## Target mean nearest-neighbour distance of GaN (zinc blende) and the corresponding share of Ga replaced by Al

The question is at which share of Ga replaced by Al the mean nearest-neighbour distance of GaN (zinc blende) comes to 1.901 Å, within 0.003 Å. It was answered by calculations with r2SCAN using VASP. Only the values 0, 25, 50, 75 and 100 % can be sampled in the calculations.

The search was begun at 0 %, where 1.952 Å was obtained. Since the first run, at the outermost setting, gave too high a value, only one direction was left open. Accordingly, 25 % was examined next, and 1.914 Å was obtained. Continuing in the same direction, a run was made at 50 %, which yielded 1.907 Å. A linear estimate from the last two runs places the target near 71 %. The run was made at 75 %, the closest setting available, and gave 1.899 Å. This result is within the tolerance, so the search was concluded.